## Selection of a crystal with a chosen refractive index at 589 nm from crystals of three elements

The goal is a crystal with a refractive index at 589 nm of 2.93, within 0.06, from among 11 crystals of three elements. Each candidate is computed separately using r2SCAN in VASP.

Earlier calculations provide the following minimum direct gap for the candidates.

| candidate | minimum direct gap (eV) |
|---|---|
| Ga2TeS2 (I4_1md) | 2.6 |
| LaInO3 (cubic perovskite) | 2.7 |
| Ti3Bi4O12 (I4/mmm) | 2.8 |
| Si3Sn3N8 (Pm) | 2.0 |
| CsCdF3 (cubic perovskite) | 5.3 |
| PbZrO3 (cubic perovskite) | 2.9 |
| Mg5ZnO6 (P-6m2) | 3.5 |
| KCdF3 (cubic perovskite) | 5.6 |
| LaSeO (Cmce) | 1.7 |
| Mg2PN3 (Cmc2_1) | 5.1 |
| MgSiAs2 (I-42d) | 1.5 |

For crystals of three elements, earlier results indicate that the refractive index at 589 nm is mostly lower where the minimum direct gap is larger. This serves as a guide. The calculation for MgSiAs2, the first candidate, yields 3.54. To bring the value down, a candidate with a larger minimum direct gap is taken: Ti3Bi4O12, at 2.8 eV. The result is 2.80. By a linear estimate from the last two results, the target corresponds to a minimum direct gap near 2.6 eV. Ga2TeS2, with 2.6 eV, is the closest remaining candidate and gives 2.80. Since the value is too low, the search moves to a smaller minimum direct gap. Si3Sn3N8, with 2.0 eV, gives 2.32. Contrary to the expected tendency, Si3Sn3N8 lies further from the target than before. The minimum direct gap alone does not decide the outcome, and the search goes on. To raise the value, a candidate with a smaller minimum direct gap is taken: LaSeO, at 1.7 eV. The result is 2.97. This crystal is the one sought, and the search ends.